The question is which biaxial strain in its plane brings the film height of CuSnO2 (single layer) to 1.45 Å, within 0.01 Å. It is answered with PET-OMAD-S in UPET. The data set covers 0, +0.8, +1.6 and +2.4 % and no other settings.

We start at +0.8 %. This gives 1.49 Å. Too high. A single run gives no direction, so we try 0 %. The result is 1.52 Å. A linear estimate from the last two runs gives about +1.87 %. We run at the nearest setting, +1.6 %, and get 1.46 Å. The result is within the tolerance, so no further run is needed.

Each run described above appears in the table below, in order.

| strain (%) | height (Å) |
|---|---|
| 0.8 | 1.49 |
| 0 | 1.52 |
| 1.6 | 1.46 |